Value of strain along [0001] under uniaxial stress giving a required Fermi velocity for ScNbCS (R3m)

Runs with r2SCAN in VASP determine at which strain along [0001] under uniaxial stress the Fermi velocity of ScNbCS (R3m) comes to 3.471 ×10⁵ m/s, within 0.010 ×10⁵ m/s. The available settings are limited to -2.4, -1.6, -0.8 and 0 %.

First run at 0 %: 3.222 ×10⁵ m/s. Run one, at the limit of the range, gave too low a value, which leaves the settings on one side. Of these, -0.8 % is next and yields 3.309 ×10⁵ m/s. Taking the last two runs as a straight line, the target falls at about -2.29 %. The closest setting available, -2.4 %, yields 3.472 ×10⁵ m/s. This meets the target within the tolerance. The search ends after three runs.